### A target volume per atom among crystals that contain titanium

Which of 16 crystals that contain titanium has a volume per atom of 14.72 Å³, within 0.30 Å³? The volume per atom is calculated for one candidate at a time with MACE-MPA-0 in MACE 0.3.16.

The mean atomic mass of each candidate is known in advance and given below.

<table>
<tr><th>candidate</th><th>structure</th><th>mean atomic mass (u)</th></tr>
<tr><td>TiVSiC</td><td>R3m</td><td>34.7</td></tr>
<tr><td>TiGe</td><td>rock salt</td><td>60.2</td></tr>
<tr><td>HfTiV2Si8</td><td>Cm</td><td>46.1</td></tr>
<tr><td>Ti2CrN3</td><td>C2/c</td><td>31.6</td></tr>
<tr><td>Ti3PdSi2Ge2</td><td>Pm</td><td>56.4</td></tr>
<tr><td>TiAlRu</td><td>I4mm</td><td>58.6</td></tr>
<tr><td>NaLi3TiSe4</td><td>P-43m</td><td>45.3</td></tr>
<tr><td>TiVCN</td><td>P4mm</td><td>31.2</td></tr>
<tr><td>KLaZrTiO6</td><td>I-4</td><td>41.3</td></tr>
<tr><td>KLiTi4O8</td><td>F-43m</td><td>26.1</td></tr>
<tr><td>KYTiO4</td><td>P4/nmm</td><td>34.3</td></tr>
<tr><td>TiNb3O8</td><td>Immm</td><td>37.9</td></tr>
<tr><td>TiCdSO2</td><td>P4/mmm</td><td>44.9</td></tr>
<tr><td>HfTi2Si3C6</td><td>P31m</td><td>35.9</td></tr>
<tr><td>TiN</td><td>R3m</td><td>30.9</td></tr>
<tr><td>TiFe6Ge6</td><td>P6/mmm</td><td>63.0</td></tr>
</table>

In earlier results on crystals that contain titanium, the volume per atom was mostly larger for those with a higher mean atomic mass. This trend guides the choice.

The first candidate is TiNb3O8, with a volume per atom of 11.87 Å³.

The result lies below the target. A crystal with a higher mean atomic mass comes next, HfTiV2Si8 (46.1 u), and gives 14.09 Å³.

The last result is below the target, so TiAlRu follows, whose mean atomic mass of 58.6 u is higher. It yields 14.85 Å³.

The result meets the target, so this crystal ends the search.